The question is which biaxial strain in the (010) plane brings the volume per atom of Sc3AlGaN5 (Imm2) to 10.713 Å³, within 0.020 Å³. Each run uses PBE in the unnamed code. Only the settings 0, +0.75, +1.5 and +2.25 % are available for runs.

Starting at 0 % gives 10.572 Å³.
The value so far is too low. Since stretching a crystal usually gives it more volume, the next run uses +1.5 %, which gives 10.773 Å³.
A linear estimate from the last two runs puts the target near +1.05 %. The closest setting, +0.75 %, yields 10.671 Å³.
Neither +0.75 % nor +1.5 % gives a result within tolerance of the target, 10.713 Å³, although the target lies between their results. The nearer one is +0.75 % (10.671 Å³). By a straight line between the two, the target would be reached at about +1.06 %.